Here we're looking for the biaxial strain in the (001) plane that gives NaFeAs (P4/nmm) a density of 4.825 g/cm³, within 0.007 g/cm³. The calculations are done with PBE in VASP. We can only run it at -3, -2, -1 and 0 %, so those are the settings to pick from.

The first run, at 0 %, gives 4.678 g/cm³. The value so far is too low, and we know that stretching a crystal usually lowers its density. That points us to -1 %, which gives 4.727 g/cm³. The linear estimate from the last two runs puts the target at about -3.0 %. At -3 %, the nearest option, we get 4.823 g/cm³. This result meets the target within the tolerance, and with three runs made, we're finished.

All the runs we just went through are collected below, in the order they were made.

```
strain (%)  density (g/cm³)
0                     4.678
-1                    4.727
-3                    4.823
```